The target is a volume per atom of 25.46 Å³ (within 0.03 Å³) for HfTeS (P3m1). Calculations with PBE+D3(BJ) in VASP locate the required strain along [11-20] under uniaxial stress. Runs are available at -2, -1, 0, +1 and +2 % and at no intermediate values.

Starting from 0 %, the result is 25.13 Å³.

The value so far is too low. Since stretching a crystal usually gives it more volume, the next run uses +2 % and gives 25.44 Å³. This value is within the tolerance, and the search stops here after two runs.